Suppose we need the volume per atom of Ge3N4 (P31c) to be 11.37 Å³, within 0.05 Å³. Calculations with r2SCAN+D3(BJ) in the unnamed plane-wave code tell us which pressure achieves this. Calculations are available only at the following settings: 0, 4, 8 and 16 GPa.

The first run, at 0 GPa, gives 12.30 Å³. With the result too high, we can rely on a simple physical fact: pressure lowers the volume per atom. The setting that this suggests next is 4 GPa, and it gives 12.05 Å³. Drawing a straight line through the two most recent results, the target lies at roughly 14.9 GPa. At the nearest setting, 16 GPa, the result is 11.40 Å³. With that, the target is met within the tolerance, and the search ends.